The question is at which share of Ga replaced by B the lattice parameter c of GaP (wurtzite) reaches 5.65 Å, within 0.07 Å. I answered it with PBEsol+D3 calculations in GPAW. Keep in mind that runs are only possible at 0, 33.3, 50, 83.3 and 100 %, so the answer has to be one of those settings.

Starting at 83.3 %, the result is 5.44 Å. That's too low, and from one run there's no telling which way to go, so the second run is at 100 %. It gives 5.26 Å. From the last two runs, a linear estimate gives about 64 %. The next run is at 50 %, the closest setting available, and it gives 5.77 Å. That's where the search stops, with no setting inside the tolerance. The target, 5.65 Å, lies between what 50 % and 83.3 % give, and those two are neighbours. 50 % is the closer of the pair at 5.77 Å, and linear interpolation puts the crossing near 62 %.